Screening crystals of space group Amm2 by effective electron mass

Among 8 crystals of space group Amm2, we look for one with an effective electron mass of 0.38 mₑ within 0.04 mₑ. rev-vdW-DF2 calculations in CP2K handle one candidate after the other.

Earlier calculations supply these values of the band gap for the candidates:

| candidate | band gap (eV) |
|---|---|
| VIn2PO8 | 2.528 |
| HgSbI2N | 1.269 |
| Pb2SeS | 0.772 |
| HgAsI2N | 1.108 |
| Li5PS4Cl2 | 2.525 |
| Zr3SnO8 | 2.746 |
| Zr3HfO8 | 4.087 |
| Al2In2SbP3 | 0.424 |

Among crystals of space group Amm2, a larger band gap mostly goes with a larger effective electron mass, according to earlier results. The search uses this to pick candidates.

First, we calculate Al2In2SbP3 and obtain 0.09 mₑ. That is too low, so the next candidate has a larger band gap: HgSbI2N, at 1.269 eV. It gives 1.08 mₑ. A linear estimate through the last two results gives a band gap of about 0.672 eV for the target. Pb2SeS, at 0.772 eV, comes closest among those left and yields 0.15 mₑ. From a straight line through the last two points, the target lies at a band gap near 0.895 eV. The nearest remaining crystal, HgAsI2N at 1.108 eV, returns 0.84 mₑ. After four runs, the search stops with no crystal found. The results and the search rule place the band gap of the wanted crystal between 0.772 eV and 1.108 eV. No untried candidate lies in this interval. The nearest value comes from Pb2SeS, with 0.15 mₑ.